For CdSe (wurtzite), we look for the thickness of a film with (10-10) faces that brings the minimum direct gap to 1.023 eV, allowing a deviation of 0.040 eV, and we do so by running PBEsol calculations in VASP. We should keep in mind that runs are possible only at 3.7, 7.5, 11.2 and 14.9 Å.

The search opens with a run at 11.2 Å, which gives 1.135 eV.

Since the result is too high and one point does not reveal the direction, we try 7.5 Å next and obtain 1.319 eV.

The direction was wrong, so we move to the other side, to 14.9 Å, and find 1.004 eV.

The result therefore lies close enough to the target of 1.023 eV, and we stop after three runs.